**Finding the pressure that gives TaNbSe5 (Cmcm) a chosen volume per atom**

The question was at which pressure the volume per atom of TaNbSe5 (Cmcm) reached 38.526 Å³, within 0.200 Å³. We answered it with PBE calculations in VASP 6.6.1. Runs were possible only at 0, 1, 2 and 3 GPa.

The first run was at 0 GPa. It gave 40.097 Å³.
The current value was too high. The next step followed from the fact that pressure lowers the volume per atom. We chose 2 GPa. It gave 38.189 Å³.
One result at 0 GPa was on one side and one at 2 GPa on the other. We ran at 1 GPa, between them, and got 39.145 Å³.
1 GPa and 2 GPa were neighbouring settings. The target of 38.526 Å³ lay between their results. Neither result was within the tolerance. The closer one was 2 GPa, at 38.189 Å³. A straight line between the two results reached the target at about 1.6 GPa.

The runs were as follows, in order.

| pressure (GPa) | volume per atom (Å³) |
|---|---|
| 0 | 40.097 |
| 2 | 38.189 |
| 1 | 39.145 |